**Finding the strain along [100] under uniaxial stress at which RbLiSe (P4/nmm) reaches a target uniaxial stress**

Question: at which strain along [100] under uniaxial stress does the uniaxial stress of RbLiSe (P4/nmm) reach 0.49 GPa, within 0.10 GPa? Calculations with r2SCAN+D3(BJ) in GPAW 26.7.0 answer it. Runs are possible only at -2.4, -1.2, +1.2 and +2.4 %.

The first try uses -1.2 % and yields -0.48 GPa. With the value too low, the search turns to +1.2 %, because more stretching needs more tensile stress. The run gives 0.53 GPa. That is within the tolerance. The search ends after two runs.